# A search for a set effective electron mass across crystals of three elements

We search 8 crystals of three elements for an effective electron mass of 1.0 mₑ within 0.1 mₑ, running rVV10 in Quantum ESPRESSO on one candidate after another. These calculations use structures previously relaxed with PBEsol. We already know the band gap of each candidate from earlier calculations, listed here.

| candidate | structure | band gap (eV) |
|---|---|---|
| Cd2As2O7 | C2/m | 1.59 |
| KBrO3 | R3m | 3.56 |
| Be4Te3Se | P-4m2 | 1.79 |
| HfTiO4 | R-3m | 1.56 |
| Mg2As2O7 | C2/m | 3.21 |
| GaIn2P3 | I-4m2 | 0.74 |
| LaYO3 | P-3m1 | 3.86 |
| KLaS2 | R-3m | 2.54 |

Earlier results show a trend within crystals of three elements. A larger band gap mostly comes with a larger effective electron mass, which points to the next candidate.

The first calculation, for GaIn2P3, returns an effective electron mass of 0.1 mₑ.

The result falls short of the target. We move to a larger band gap and take KBrO3 (3.56 eV), which yields 0.6 mₑ.

The value undershoots, so we select LaYO3, whose band gap of 3.86 eV is larger. This gives 1.0 mₑ.

The result lies within the tolerance, so this is the crystal we look for, found after three runs.